Search for the biaxial strain in the (0001) plane that brings the density of Ta3Nb5N8 (P3m1) to 10.654 g/cm³, within 0.020 g/cm³, using MACE-MPA-0 calculations in MACE. Possible settings for the runs: -2.4, -1.6, -0.8 and 0 % only.

Starting at -1.6 % gives 10.889 g/cm³. The result is too high, and stretching a crystal usually lowers its density. Moved to 0 % accordingly, which gives 10.652 g/cm³. This is close enough to 10.654 g/cm³, so the search ends here, after two runs.